# Selection of a crystal by minimum direct gap among crystals of four elements

This section searches 16 crystals of four elements for a minimum direct gap of 0.62 eV, within 0.10 eV. Calculations are done individually with VASP, using PBE. Values of formation energy for each candidate, from earlier calculations, are listed below.

| candidate | formation energy (eV/atom) |
|---|---|
| Y3Al3In2N8 (Pm) | −0.97 |
| HfTi2SiO8 (C2/m) | −3.00 |
| NaZr2BiO6 (Fm-3m) | −2.43 |
| K2LaLuS4 (C2/m) | −1.88 |
| Na2YAuCl6 (Fm-3m) | −1.47 |
| Na2La2SeO3 (Imm2) | −2.37 |
| Ti2SiPbO6 (P4/mmm) | −2.04 |
| ZrHfSi2O8 (P-4m2) | −2.59 |
| ScGaAu2S4 (P-3m1) | −0.79 |
| KSn2BiO6 (C2/m) | −1.44 |
| Mg2Cd3Te4Se (R3m) | −0.66 |
| Ba2MgB6O12 (R-3) | −2.66 |
| Mg4NbAlO8 (I-4) | −2.71 |
| YTaPb2O6 (Amm2) | −2.34 |
| Y2Hf2InN5 (R-3m) | −1.39 |
| Y2Sc3Al2N7 (Imm2) | −1.50 |

In earlier results for crystals of four elements, formation energy and minimum direct gap mostly change in opposite directions. Candidates are chosen accordingly.

The search starts with Y3Al3In2N8, which gives 1.34 eV. The result exceeds the target. The next candidate has a higher formation energy: Mg2Cd3Te4Se (−0.66 eV/atom), which gives 0.61 eV. This is the required crystal. The search is complete after two runs.